# A target effective hole mass among crystals that contain zirconium

The target is an effective hole mass of 1.960 mₑ, within 0.060 mₑ. The candidates are 12 crystals that contain zirconium. Each is calculated in turn with LAK in VASP. Before these calculations, the structures had been relaxed with r2SCAN. The band gap of every candidate is known from earlier calculations. It is shown below.

| candidate | band gap (eV) |
|---|---|
| ZrSn2Pb3O9 (Amm2) | 3.483 |
| Zr3HfSe8 (Amm2) | 0.847 |
| BaSrZrTiO6 (Pmmm) | 2.907 |
| ZrHfSe4 (Pc) | 1.159 |
| ZrTi3Co4Sb4 (P-43m) | 1.238 |
| ZrTiSn2O6 (R3m) | 2.368 |
| Zr3HfS8 (Amm2) | 1.388 |
| ZrSi4C5 (R3m) | 1.100 |
| ZrSi3O8 (Immm) | 3.917 |
| ZrHf3O8 (Immm) | 4.402 |
| Zr2TiO6 (P-3m1) | 2.474 |
| ZrHf2GeO8 (Cmmm) | 3.212 |

Earlier results for crystals that contain zirconium show a pattern. Those with a larger band gap mostly have a larger effective hole mass. This guides the choice.

The first calculation is for Zr3HfSe8. It yields 0.347 mₑ.

Too low. The next candidate needs a larger band gap. We take ZrSi3O8, at 3.917 eV. The result is 1.635 mₑ.

This is too low. So a crystal with a larger band gap comes next. That is ZrHf3O8, with a band gap of 4.402 eV. It gives 1.952 mₑ.

That is the crystal we wanted. The search took three runs.